Reaching a chosen uniaxial stress in PbCl2 (fluorite) by adjusting strain along [110] under uniaxial stress

At which strain along [110] under uniaxial stress does the uniaxial stress of PbCl2 (fluorite) reach −0.7 GPa, within 0.1 GPa? To answer this, calculations with MACE-MPA-0 in MACE 0.3.16 are run at several settings. For this question we are restricted to runs at -3, -1.5, +1.5 and +3 %.

We begin at −1.5 %, where the calculation yields −0.3 GPa. The result up to this point is too high. It is known that more stretching needs more tensile stress, so the setting has to be shifted accordingly, and with −3 % the calculation gives −0.7 GPa. That is within the tolerance around the target of −0.7 GPa, which brings the search to an end.